## Formation energy of crystals that contain tantalum: locating a target value

Problem: which of 10 crystals that contain tantalum has a formation energy of −1.409 eV/atom, within 0.100 eV/atom? The formation energy is calculated with PBEsol in VASP, one candidate at a time.

For each candidate, the mean nearest-neighbour distance is already available from previous calculations:

| candidate | structure | mean nearest-neighbour distance (Å) |
|---|---|---|
| Ti2TaNbSi8 | C222 | 2.533 |
| Ta3Nb3P4C2 | P-3m1 | 2.382 |
| Ti2TaCu3 | P3m1 | 2.649 |
| ZrTaNb2N4 | R-3m | 2.193 |
| LiTaO3 | C2/m | 1.987 |
| TaW2N3 | I4/mmm | 2.123 |
| Sr2TaInO6 | I4/m | 2.119 |
| Ta3Nb2VN6 | P31m | 2.033 |
| ScTaCO | P-6m2 | 2.177 |
| ScTaAl2 | Pmn2_1 | 2.637 |

In earlier results for crystals that contain tantalum, the mean nearest-neighbour distance and the formation energy mostly rise together: a larger mean nearest-neighbour distance, a higher formation energy. This trend guides the search among the candidates.

First candidate: Ti2TaCu3, with 0.159 eV/atom.

Too high. Next is a crystal with a smaller mean nearest-neighbour distance, namely ZrTaNb2N4 (2.193 Å), which gives −1.377 eV/atom.

This is the crystal that was looked for. The search took two runs.